Finding the strain along [11-20] under uniaxial stress that gives SiC (R3m) a target uniaxial stress

This workflow looks for the strain along [11-20] under uniaxial stress that brings the uniaxial stress of SiC (R3m) to 3.42 GPa, with a tolerance of 0.70 GPa. The calculations use PBEsol in VASP 6.6.1. The set of settings for which runs can be carried out is fixed to -1.6, -0.8, +0.8 and +1.6 %.

The search starts at −0.8 %, where the result is −3.77 GPa. A result that is too low can be corrected with a known relation, namely that more stretching needs more tensile stress. Following it, the search continues at +0.8 %, which gives 3.62 GPa.

With this result inside the tolerance, the workflow stops, having used two runs in total. If the results are interpolated, the setting for exactly 3.42 GPa comes out at about +0.757 %.